A Debye temperature of 403 K, within 20 K, is wanted from one of 14 crystals of three elements. Calculations with MACE-MPA-0 in MACE test the candidates one after another.

Earlier calculations give the volume per atom of each candidate:

```
candidate         volume per atom (Å³)
Pd2SiGe (Pmm2)                    15.0
Ni4P3S5 (R3)                      14.6
Sc2PCl3 (P4/mmm)                  23.3
LaInAu (P-62m)                    26.0
Cd4SnS5 (R-3m)                    21.6
MgGa2O4 (Imma)                    10.5
NaMnP (P4/nmm)                    17.1
CaZrP2 (R-3m)                     21.3
NbMo2Si6 (C222)                   13.8
Ta3MoSi2 (Fmm2)                   15.5
YSc3B8 (P6/mmm)                   10.5
AlMoN2 (Pmma)                      9.6
Cd3PbTe4 (Pm-3m)                  30.6
PdPtGe2 (Pmn2_1)                  16.6
```

In crystals of three elements, a larger volume per atom tends to come with a lower Debye temperature. Earlier results show this, and it steers the next pick. First comes NaMnP, with a result of 367 K. That is too low. So we take a crystal with a smaller volume per atom: PdPtGe2, at 16.6 Å³. It gives 257 K. The rule of thumb failed for PdPtGe2. Its result is further from the target, so volume per atom is not the whole story. The search continues. Since the value is too low, the next candidate has a smaller volume per atom. That is Ni4P3S5, with 14.6 Å³. Its result is 488 K. The last two results, joined by a straight line, point to a volume per atom of about 15.3 Å³. Nearest among the remaining crystals is Ta3MoSi2, with 15.5 Å³. Its result is 396 K. This crystal fits. No further candidate is needed.